**Selecting from crystals that contain selenium by Debye temperature**

The question is which of 13 crystals that contain selenium reaches a Debye temperature of 129.83 K, with a tolerance of 10.00 K. Candidates are calculated individually with PET-OMAD-S in UPET.

Earlier calculations provide the mean nearest-neighbour distance of all candidates. They are collected in the table below.

```
candidate      structure  mean nearest-neighbour distance (Å)
GeSn2TeSe3            Cm                               2.7751
CdSe           NiAs type                               2.8296
Hg2SeS              P3m1                               2.5702
Be3CdSe3S            R3m                               2.2354
Zr4TeSeN4           C2/m                               2.3024
CdCu2SnSe4          Ama2                               2.4292
CdPb3Se4           Pm-3m                               3.0002
SbAs3Te5Se            Cm                               2.8066
CdPb2TeSe2          Immm                               2.9564
Mg4Te2SeS             Cm                               2.5643
BeCd4Te3Se2         Imm2                               2.6258
ZrHf3Si4Se2S2       I4mm                               2.6197
Bi8Se3S             P3m1                               2.9868
```

The candidates are crystals that contain selenium. For such crystals that contain selenium, earlier results link a larger mean nearest-neighbour distance with a lower Debye temperature in most cases. The choice relies on this link.

Zr4TeSeN4 is calculated first and gives 433.33 K. Since the value is above the target, a crystal with a larger mean nearest-neighbour distance is chosen next. This is Bi8Se3S (2.9868 Å), which gives 134.83 K. With this result the target of 129.83 K is met, and the search stops after two runs.